We search 13 crystals that contain niobium for a formation energy of -1.749 eV/atom. The tolerance is 0.060 eV/atom. Candidates are calculated one at a time with PBEsol in VASP 6.6.1.

Previous calculations already give one property for each candidate. That property is the mean nearest-neighbour distance. The table shows it.

```
candidate     structure  mean nearest-neighbour distance (Å)
NbCo6Mo          P4/mmm                                 2.49
Zr3HfNb4N8        P-6m2                                 2.21
HfNbW2O8           P2/m                                 1.99
TaNbW2S5O3           Cm                                 2.15
Nb2CN              R-3m                                 2.19
Ti2NbN3            Cmcm                                 2.10
TiNb3CN3            R3m                                 2.15
NbW2             I4/mmm                                 2.75
Nb6AlGa            Pm-3                                 2.62
Nb6MoN7            R-3m                                 2.18
Nb2B2S7O             Cm                                 1.90
Ba3SrTaNbSe9       P3m1                                 2.70
Nb2NiSi2           Immm                                 2.41
```

We know something from earlier results. In crystals that contain niobium, the formation energy is mostly higher when the mean nearest-neighbour distance is larger. The search uses this. Starting with NbW2, we obtain -0.071 eV/atom. Above the target, so we move to a smaller mean nearest-neighbour distance. Ti2NbN3 (2.10 Å) yields -1.713 eV/atom. The target was -1.749 eV/atom. This crystal meets it, so the search stops here.